Biaxial strain in the (110) plane and the mean nearest-neighbour distance of InAgSe2 (I-42d)

Calculations with HSE06 in VASP 6.6.1 were used to find at which biaxial strain in the (110) plane the mean nearest-neighbour distance of InAgSe2 (I-42d) came to 2.624 Å, within 0.001 Å. No runs were possible at settings other than -0.5, 0, +0.5 and +1 %.

At -0.5 %, the first result was 2.617 Å.

The last value was too low. The next setting, +0.5 %, was taken from the side indicated by the fact that stretching a crystal usually moves its atoms apart, and the run gave 2.624 Å. This met the target within the tolerance. In all, two runs were made.